Finding the strain along [010] under uniaxial stress at which Pb3O4 (Pbam) reaches a target density

This workflow looks for the strain along [010] under uniaxial stress that brings the density of Pb3O4 (Pbam) to 8.871 g/cm³, allowing a deviation of 0.010 g/cm³, and answers the question with PET-OMat-S calculations in UPET 0.3.1. The available settings are 0, +1.5, +3 and +4.5 %, and runs at any other setting are not possible.

Starting at 0 %, the workflow obtains 9.140 g/cm³.

It is known that stretching a crystal usually lowers its density. With the value so far too high, the workflow continues on the side this indicates and calculates +1.5 %, which yields 9.057 g/cm³.

Following a straight line through the previous two runs, the target should lie near +4.9 %. The nearest setting that can be used is +4.5 %, and it yields 8.877 g/cm³.

The result is within the tolerance, so the workflow accepts it and stops the search.